LuFe6Si3Ge3 (P-6m2): adjusting strain along [0001] under uniaxial stress to reach a required net spin moment per atom

Problem: determine the strain along [0001] under uniaxial stress that gives LuFe6Si3Ge3 (P-6m2) a net spin moment per atom of 0.582 μB ± 0.004 μB. Method: PBE, as run in VASP. The structures were not relaxed with the method used here but were obtained earlier with PBEsol. The setting can take only the values 0, +0.8, +1.6 and +2.4 %, and each run uses one of these.

At 0 %, the starting point, the result is 0.516 μB. Since the first run sat at the end of the available range and fell short of the target, the remaining candidates all lie on one side. +1.6 % is taken next and yields 0.582 μB. Since this value is within the tolerance, no further run is needed. In total, the search took two runs.